Goal: among 9 films with (001) faces that contain silicon, find one with an ionisation energy of 4.6 eV (tolerance 0.1 eV). Each candidate is calculated separately in GPAW at the PBE level. Before these calculations, all structures had been relaxed using PBEsol. Listed here: band gap for every candidate, taken from earlier calculations.

| candidate | crystal structure | film | band gap (eV) |
|---|---|---|---|
| SiGeO4(001) | P2_1 | 21.1 Å | 2.9 |
| SiGeSn(001) | C2/m | 16.0 Å, H-capped | 0.7 |
| Si5S2O8(001) | – | 9 Å, S at the surface | 2.9 |
| Si5Se2O8(001) | – | 9 Å, Se at the surface | 2.4 |
| Si(001) | C2/m | 20.4 Å, H-capped | 0.7 |
| ZnSiO3(001) | C2/m | 11.0 Å | 2.9 |
| Si3Ge(001) | P2/m | 6.7 Å, H-capped | 1.1 |
| SiO2(001) | P4_12_12 | 7.0 Å | 3.8 |
| NaSi2(001) | P4_132 | 6.4 Å | 0.2 |

Guide for the choice: in earlier results for films with (001) faces that contain silicon, band gap and ionisation energy mostly rise together.

First candidate: SiGeSn(001), with an ionisation energy of 4.4 eV. To bring the value up, Si3Ge(001) is chosen (band gap 1.1 eV, larger). Result: 4.5 eV. This crystal fits the target, and the search ends after two runs.